**Finding the biaxial strain in the (001) plane that gives W2Mo2Te5Se3 (Pm) the volume per atom we want**

We want the biaxial strain in the (001) plane at which the volume per atom of W2Mo2Te5Se3 (Pm) reaches 23.65 Å³, within 0.04 Å³, and we find it with r2SCAN+D3(BJ) calculations in the unnamed code. The runs are limited to -1.5, -0.75, 0, +0.75 and +1.5 %, and nothing in between.

Running first at 0 %, we get 24.00 Å³. Right now we are too high. Here the physics helps: stretching a crystal usually gives it more volume. That points us to -1.5 %, which gives 23.67 Å³. We are within the tolerance now, so we can stop. In total it takes two runs.